Tuning Zr2CrMo5N8 (P2/m) to a chosen volume per atom by varying the pressure

Using VASP with PBEsol, we search for the pressure at which Zr2CrMo5N8 (P2/m) has a volume per atom of 9.91 Å³, to within 0.01 Å³. Runs can be done at 0, 3, 6 and 9 GPa, but not at any setting in between or beyond.

At 0 GPa, the first result is 10.08 Å³. Physics helps here: pressure lowers the volume per atom. As the current value is too high, we move to 3 GPa. The result is 9.99 Å³. Drawing a straight line through the last two points puts the target near 5.7 GPa, so we run at 6 GPa, the closest setting available, and get 9.91 Å³. That falls close enough to 9.91 Å³, and the search is done.